**Matching a target electron affinity within films with (110) faces**

Our aim is a crystal with an electron affinity of 1.43 eV, within 0.10 eV, among 10 films with (110) faces. We calculate candidates one after the other with HSE06 in VASP. These calculations start from structures that we relax beforehand with PBEsol.

The table shows the band gap of every candidate, taken from earlier calculations.

| candidate | crystal structure | film | band gap (eV) |
|---|---|---|---|
| YAl2N3(110) | Cmc2_1 | 15.0 Å | 3.0 |
| CaTe(110) | rock salt | 20.0 Å | 2.1 |
| AlAs(110) | zinc blende | 8.0 Å | 1.8 |
| TiPtSn2Te8(110) | – | 11 Å, Ti at the surface | 0.9 |
| Cu2Ag3Cl5(110) | – | 10 Å, Cu at the surface | 2.2 |
| AlAgS2(110) | I-42d | 6.0 Å | 2.8 |
| SrTe(110) | – | 9 Å, Sr at the surface | 2.5 |
| ZrPtSn2Te8(110) | – | 11 Å, Zr at the surface | 0.4 |
| RbI(110) | CsCl type | 15.4 Å | 4.2 |
| ZnO(110) | rock salt | 9.1 Å | 1.6 |

The search relies on earlier results for films with (110) faces, in which a larger band gap mostly comes with a smaller electron affinity.

First we calculate AlAs(110) and obtain 4.04 eV.

The result is too high, so we move to a crystal with a larger band gap: RbI(110), with 4.2 eV. It gives 1.42 eV.

With 1.42 eV, RbI(110) reaches the target of 1.43 eV. The search takes two runs.